For HfMoN2 (P-3m1), the biaxial strain in the (11-20) plane is sought at which a volume per atom of 11.390 Å³ is obtained, with a tolerance of 0.010 Å³. All runs were carried out with SevenNet-l3i5 in SevenNet. Runs can be carried out at -1.6, -0.8, 0, +0.8 and +1.6 % and at no other settings.

The search is started at 0 %, which yields 11.241 Å³.

The last value was found to be too low. This points to the side of +1.6 %, because stretching a crystal usually gives it more volume, and a value of 11.387 Å³ was obtained with that setting.

This result meets the target within the tolerance. The search was accordingly concluded, two runs having been made in all.